### Finding the right share of Ge replaced by C for a target lattice parameter b in Si5Ge6Sn (Pm)

Using PBEsol in VASP 6.6.1, I looked for the share of Ge replaced by C at which the lattice parameter b of Si5Ge6Sn (Pm) equals 3.546 Å to within 0.100 Å. Only the following settings could be computed: 0, 16.7, 83.3 and 100 %.

I began with 83.3 %, which gives 3.225 Å. Since the value is too low and one run cannot show the direction, I added a run at 0 %. It gives 3.979 Å. By a straight line through the last two points, the target should lie around 48 %. At 16.7 %, the nearest setting, the result is 3.822 Å. Here the search comes up empty. The results for 16.7 % and 83.3 %, two neighbouring settings, lie on either side of the target of 3.546 Å, but both fall outside the tolerance. 16.7 % is the closer, giving 3.822 Å, and a straight line between the two reaches the target near 47 %.